Here the strain along [001] under uniaxial stress is varied until the volume per atom of Ba2FeSnO6 (P4/mmm) lies within 0.007 Å³ of 13.011 Å³. Every run uses PBEsol and the program VASP 6.6.1. Runs are available at -2.25, -1.5, -0.75 and 0 % only, so the answer must be sought among these settings.

Starting at 0 %, the result is 13.102 Å³. As the current value is too high and stretching a crystal usually gives it more volume, the search moves to -0.75 %. This gives 13.055 Å³. A straight line through the last two runs reaches the target at about -1.45 %. The nearest available setting is -1.5 %, which gives 13.008 Å³. We are within the tolerance, so the search is complete.